### Adjusting the pressure to reach a target density in H6C14SN2OF2 (P-1)

In this example, the pressure is sought at which the density of H6C14SN2OF2 (P-1) reaches 1.71 g/cm³, within 0.01 g/cm³. The question is answered by calculations with rVV10 in VASP. Calculations can be run only at the following settings: 0, 1, 2, 3 and 4 GPa.

The first run is made at 1 GPa, and a value of 1.80 g/cm³ is obtained.

So far the result is too high. It is known that pressure raises the density. Accordingly, 0 GPa is tried next, and 1.71 g/cm³ is obtained. The target is therefore met within the tolerance, and the search ends here after two runs.